Which of the sheets that contain hafnium had the wanted energy above the bulk

The goal was to find, among 9 sheets that contain hafnium, a crystal with an energy above the bulk of 0.40 J/m², give or take 0.01 J/m². Candidates were calculated one by one with PET-MAD-S 1.6+D3(BJ) in UPET. For each candidate, the layer spacing was known from previous calculations. These values are collected in the following table.

```
candidate       form  layer spacing (Å)
Zr2Hf3S10   2 layers              5.817
Hf4PtSe2S8  2 layers              5.954
HfSnS4      2 layers              5.905
Hf3TiSe8    2 layers              6.159
Hf4TiSe10   2 layers              6.175
HfPt2S6     2 layers              5.468
ZrHfTiS6    2 layers              5.773
HfNCl       2 layers              8.018
HfSeS       5 layers              5.998
```

This rule held for sheets that contain hafnium in earlier results: those with a larger layer spacing mostly had a lower energy above the bulk. It shaped the order of the search. The calculation for Hf4TiSe10, the first candidate, gave 0.37 J/m². The result fell short, so a crystal with a smaller layer spacing came next. ZrHfTiS6, at 5.773 Å, gave 0.40 J/m². With that result, the search had found its crystal after two runs.